At what biaxial strain in the (0001) plane does the mean nearest-neighbour distance of SnSeS (P3m1) reach 2.655 Å, within 0.002 Å? Calculations with LDA in SIESTA 5.4.2 answer the question. Runs were possible at a fixed set of values, namely 0, +1, +2 and +3 %.

A first run at 0 % returns 2.645 Å. A known effect guides the next step: stretching a crystal usually moves its atoms apart. The value so far is too low. So the search moves to +1 %. That run gives 2.656 Å. That is within the tolerance, so the search ends here. Between the runs, an interpolation puts exactly 2.655 Å at about +0.91 %.